The task here is to find the biaxial strain in the (0001) plane at which SiC (R3m) has a volume per atom of 10.62 Å³, allowing 0.04 Å³ either way. The calculations use PET-OMAD-S in UPET 0.3.1. For this question, I am limited to 0, +1.5, +3 and +4.5 %.

At +3 % the calculation gives 10.91 Å³. My result is too high at this point. Since stretching a crystal usually gives it more volume, the next setting should be +1.5 %. It gives 10.63 Å³. That is close enough to the target of 10.62 Å³, and I stop after two runs.